The aim is to find the pressure at which AlCo (CsCl type) has a density of 6.29 g/cm³, within 0.02 g/cm³. Method: PW91 in GPAW 26.7.0. The available settings are 0, 3, 6 and 12 GPa, and no others can be run.

The search starts at 12 GPa, with a result of 6.50 g/cm³.

So far the result is too high. Because pressure raises the density, the search moves to 3 GPa, which gives 6.23 g/cm³.

The last two results, joined by a straight line, hit the target at about 5.0 GPa. A run at 6 GPa, the nearest setting, gives 6.33 g/cm³.

Neither neighbour is within the tolerance: 3 GPa and 6 GPa bracket 6.29 g/cm³ but both miss. Closest: 6 GPa, at 6.33 g/cm³. A straight line between the two gives roughly 4.8 GPa.